We searched 9 crystals that contain phosphorus for a volume per atom of 27.0 Å³ within 0.6 Å³, running PET-OMat-S+D3(BJ) in UPET 0.3.1 on one candidate at a time. The mean atomic mass was already known for each candidate and is listed below.

```
candidate   structure  mean atomic mass (u)
Al2GaP3            Cm                  36.1
KCdP           P4/nmm                  60.8
Al3B3P2N4        Amm2                  19.3
Ca3AsPO8          R3m                  27.2
Cd4AsPCl2          P1                  78.3
In2AsP          P-4m2                  83.9
AlGa2In2P5      I-4m2                  55.1
AlGa2In2P5         C2                  55.1
ZrPI             P3m1                  83.0
```

The choice was guided by earlier results for crystals that contain phosphorus: a higher mean atomic mass mostly went with a larger volume per atom.

The first candidate was Ca3AsPO8, with a volume per atom of 12.1 Å³.

The result was below the target, so In2AsP came next, at a higher mean atomic mass of 83.9 u. It gave 27.0 Å³.

It met the target of 27.0 Å³, so no further crystals were examined.